Screening crystals of space group C2/m by effective electron mass

The effective electron mass should be 0.29 mₑ, within 0.02 mₑ. Candidates: 14 crystals of space group C2/m, calculated in turn with r2SCAN in the unnamed plane-wave code.

Each candidate's band gap is already known from earlier calculations, as listed below.

```
candidate,band gap (eV)
ZnSnO3,1.501
Cd4PbS5,0.996
Sc2Si2O7,4.950
CdSn2O3,1.408
MgSb2O6,2.103
TlCu7O4,0.767
Sn2Te5,0.529
Si3SnO8,4.323
CsNa3S2,2.432
SrCaCd4As4,0.695
CaMgCdO3,2.204
Mg2ZnHg3O6,1.912
HfCu2Se3,0.743
YSc8AlGa2N12,0.747
```

The choice of candidates follows a trend seen earlier for crystals of space group C2/m. Those with a larger band gap mostly have a larger effective electron mass.

Starting with Sc2Si2O7: 1.98 mₑ.

The result is too high. Moving to a smaller band gap, Sn2Te5 at 0.529 eV gives 0.19 mₑ.

Drawing a straight line through the last two results gives about 0.776 eV for the band gap. Of those left, TlCu7O4 (0.767 eV) is nearest: 0.22 mₑ.

Too low, so a crystal with a larger band gap is next: Cd4PbS5 (band gap 0.996 eV). It gives 0.31 mₑ.

This crystal matches the target within the tolerance, which ends the search after four runs.